## Finding the biaxial strain in the (010) plane that gives Ti2TaNbSi4 (Pmmm) the wanted in-plane stress

The aim here is to find the biaxial strain in the (010) plane at which Ti2TaNbSi4 (Pmmm) has an in-plane stress of 5.3 GPa, within 0.6 GPa. The calculations use PBE in VASP 6.6.1. Runs exist for -1.6, -0.8, +0.8 and +1.6 % and for no other settings.

The search begins at +0.8 %, with a result of 2.7 GPa.

The value so far is too low. Since more stretching needs more tensile stress, the next setting to try is +1.6 %, which gives 5.1 GPa. This is close enough to the target of 5.3 GPa, and the search ends after two runs.